The target is a formation energy of -0.4836 eV/atom with a tolerance of 0.1000 eV/atom, among 9 crystals of four elements. Calculations use PBEsol in the unnamed code, one candidate at a time. The mean atomic mass of each candidate is already known:

```
candidate	structure	mean atomic mass (u)
Ba2Ag2AsP	P-6m2	99.38
HfTi2WSi4	Pm	71.30
NbVCN	Pmm2	42.47
Al5AgWMo	P4/mmm	65.32
LaGdCuO4	Cmmm	60.53
BaSrTi2O6	Cm	41.67
GaTlTeSe	Ima2	120.17
BaHfV2O7	Imma	48.15
Zr2Hf2NbO10	R-3m	52.82
```

In earlier results on crystals of four elements, the formation energy was mostly higher for those with a higher mean atomic mass. This trend guides the choice.

The first calculation, for Zr2Hf2NbO10, gives a formation energy of -3.2570 eV/atom. To raise the value, the next choice has a higher mean atomic mass: Ba2Ag2AsP, with 99.38 u, giving -0.7925 eV/atom. The result lies below the target. A crystal with a higher mean atomic mass comes next, GaTlTeSe (120.17 u), and gives -0.4203 eV/atom. This is the crystal the search was looking for. It took three runs.